At what biaxial strain in the (001) plane does the density of Ni2Pd2Si3Ge (Pm) reach 7.27 g/cm³, within 0.01 g/cm³? We answer this with AM05 calculations in SIESTA. Only a fixed set of settings can be run: 0, +1, +2 and +3 %.

First run: at 0 %, we get 7.47 g/cm³. With the value too high, we look to what we know: stretching a crystal usually lowers its density. This points to +1 %, which gives 7.41 g/cm³.

The linear estimate from the last two runs is about +3.3 %. The nearest setting is +3 %. There we get 7.28 g/cm³. Good, that is within the tolerance. No more runs are needed.

Here are all the runs from above, in the order in which they were done.

<table>
<tr><th>strain (%)</th><th>density (g/cm³)</th></tr>
<tr><td>0</td><td>7.47</td></tr>
<tr><td>1</td><td>7.41</td></tr>
<tr><td>3</td><td>7.28</td></tr>
</table>